# The band gap of BaSe (rock salt) as the strain along [111] under uniaxial stress is varied

The aim was a band gap of 2.02 eV for BaSe (rock salt), within 0.01 eV, by varying the strain along [111] under uniaxial stress. Calculations used rev-vdW-DF2 in CP2K. Only -3, -2, -1 and 0 % are available as settings for the runs.

We started at 0 %. This gives 2.05 eV. An extreme setting was tried first. It gave a value that was too high, which left settings on one side only. The second run, with −1 %, gave 2.02 eV. This is within the tolerance, and the search ends.